Finding the strain along [111] under uniaxial stress that gives GaCo (CsCl type) its desired transverse strain

At which strain along [111] under uniaxial stress does the transverse strain of GaCo (CsCl type) reach -0.190 %, within 0.040 %? Calculations with PET-MAD-S 1.6 in UPET are used to answer this question. Within this study, a crystal can be computed at -1.6, -0.8, +0.8 and +1.6 % only.

The search begins at -1.6 %, where the result is 0.391 %. It is well established that a crystal that is stretched in one direction usually shrinks across it. As the current result was too high, the setting +0.8 % was the sensible next choice, and it returned -0.196 %. This satisfies the requirement. The setting +0.8 % gives -0.196 %, close enough to -0.190 %, after two runs. Between the runs, the value should pass through exactly -0.190 % at approximately +0.775 %.